The question was which of 12 crystals of space group Pnnm had a density of 4.886 g/cm³, within 0.100 g/cm³. It was answered by PBEsol calculations in VASP 6.6.1, one candidate after another.

The following table lists the mean atomic mass of each candidate, which was known before any calculation.

| candidate | mean atomic mass (u) |
|---|---|
| Al2O3 | 20 |
| CdO2 | 48 |
| ZnF2 | 34 |
| SnO2 | 50 |
| WS2 | 83 |
| RuSb2 | 115 |
| MoS2 | 53 |
| NiSb2 | 101 |
| FeS2 | 40 |
| FeB4 | 20 |
| CrN2 | 27 |
| PbS2 | 90 |

In earlier results for crystals of space group Pnnm, those with a higher mean atomic mass mostly also had a higher density, and this trend guided the search. PbS2 was taken as the first candidate. Its density was 5.499 g/cm³. The value exceeded the target, so the search moved to a lower mean atomic mass, taking WS2 (83 u). It gave 8.394 g/cm³. The result for WS2 moved away from the target, against the rule of thumb, so the mean atomic mass was not all that mattered. The search continued. Being too high, this pointed to a crystal with a lower mean atomic mass. The choice was Al2O3, with 20 u, and it gave 2.486 g/cm³. The straight line through the two latest results met the target at a mean atomic mass of about 46 u, and CdO2, at 48 u, was the nearest candidate left. It gave 6.069 g/cm³. A straight line through the last two results put the target at a mean atomic mass of about 39 u. Of the crystals left, FeS2 came nearest (40 u), and it gave 5.104 g/cm³. A linear estimate from the last two results placed the target near a mean atomic mass of 38 u. The closest remaining candidate was ZnF2, at 34 u, which gave 4.916 g/cm³. This crystal met the target of 4.886 g/cm³ and was therefore the one sought.